### The transverse strain of CdS (zinc blende) versus the strain along [111] under uniaxial stress, and where it meets the target

Using PBEsol in Quantum ESPRESSO, I searched for the strain along [111] under uniaxial stress at which CdS (zinc blende) has a transverse strain of 0.50 %, within 0.05 %. As for the grid, it covers -1.5, -0.75, +0.75 and +1.5 % and nothing in between, since no other settings could be run.

I began at +0.75 % and got -0.23 %. So far the result is too low, and a crystal that is stretched in one direction usually shrinks across it. That points to -0.75 %, and running it gave 0.24 %. Based on a straight line through the previous two runs, about -1.58 % should do it. Running at -1.5 %, the nearest option, gives 0.47 %. That is within tolerance of the target, so the search stops here.